Search for the biaxial strain in the (0001) plane at which ZnCdSe2 (R3m) reaches a target mean nearest-neighbour distance

It is to be determined at which biaxial strain in the (0001) plane the mean nearest-neighbour distance of ZnCdSe2 (R3m) reaches 2.4572 Å, within 0.0010 Å. This is answered by calculations with PET-OMAD-S+D3(BJ) in UPET 0.3.1. Runs are restricted to the settings -1, 0, +1 and +2 %.

Starting at 0 %, the first result is 2.4641 Å. Because stretching a crystal usually moves its atoms apart and the current value is too high, −1 % is chosen for the next run. It yields 2.4567 Å.

This result is accepted as within the tolerance, and the search is concluded. For a result of exactly 2.4572 Å, interpolation between the runs gives a setting of approximately −0.93 %.